Calculations with SCAN in VASP 6.6.1 were used to determine the biaxial strain in the (010) plane for which CaSO4 (Cmcm) reaches a minimum direct gap of 7.473 eV, within 0.010 eV. Before the calculations, the structures were relaxed with a different method, PBEsol. Calculations are available only at -4.5, -3, -1.5 and 0 %, so the answer is limited to these settings.

The first run, at −4.5 %, gives 7.545 eV. With the first run at an extreme setting giving too high a value, there was only one way to go, and −1.5 % was run next, giving 7.388 eV. The last two runs, joined by a straight line, suggest roughly −3.1 %, and the nearest setting we could use, −3 %, yields 7.474 eV. The result falls within the tolerance, so no further runs are needed. In total the search took three runs.

The table below lists all runs described above, in the order in which they were made.

```
strain (%)  minimum direct gap (eV)
−4.5                          7.545
−1.5                          7.388
−3                            7.474
```